## Searching crystals of three elements for a target Young's modulus

Which of these 11 crystals of three elements has a Young's modulus of 112.87 GPa, give or take 6.00 GPa? We go through them one by one, computing the Young's modulus with PBEsol+D3(BJ) in GPAW. The earlier calculations give us the formation energy of every candidate, as the table shows:

```
candidate                  formation energy (eV/atom)
Sr4TeS3 (Pm-3m)                                -2.130
GaBP2 (R3m)                                    -0.114
GaBP2 (P3m1)                                   -0.104
B12AsP (R3m)                                   -0.223
Al2AsP (Pmn2_1)                                -0.432
TlCuS2 (P-4m2)                                 -0.306
Sr4Te3S (Pm-3m)                                -1.837
NaCdF3 (cubic perovskite)                      -2.203
MgZnSe2 (P-6m2)                                -0.769
CsSnAs (P6_3mc)                                -0.428
Al3AsP2 (P3m1)                                 -0.455
```

For crystals of three elements, earlier results show that the formation energy and the Young's modulus mostly rise together, with a higher formation energy going along with a higher Young's modulus, and that guides the search.

Beginning with GaBP2 (R3m), we get a Young's modulus of 191.84 GPa. The result is too high, so a crystal with a lower formation energy comes next: MgZnSe2, with a formation energy of -0.769 eV/atom. It gives 45.40 GPa. A straight line through the last two results puts the target at a formation energy of about -0.467 eV/atom. Among the candidates left, Al3AsP2 comes nearest with -0.455 eV/atom, and it gives 111.36 GPa. So the search stops here, since this crystal is the one we were after, found after three runs.